# Search over biaxial strain in the (10-10) plane for a chosen volume per atom of Mg2AsI (P3m1)

At which biaxial strain in the (10-10) plane does the volume per atom of Mg2AsI (P3m1) come to 26.085 Å³, within 0.040 Å³? Calculations with PBEsol in VASP answer this. At present, the runs are limited to -2.25, -1.5, -0.75 and 0 %.

The first run, at 0 %, gives 26.349 Å³. So far the result is too high, and stretching a crystal usually gives it more volume. This points to -0.75 % as the next setting. It gives 26.065 Å³. That result is close enough to 26.085 Å³, and the search stops after two runs. For exactly 26.085 Å³, interpolation between the runs gives a setting of about -0.697 %.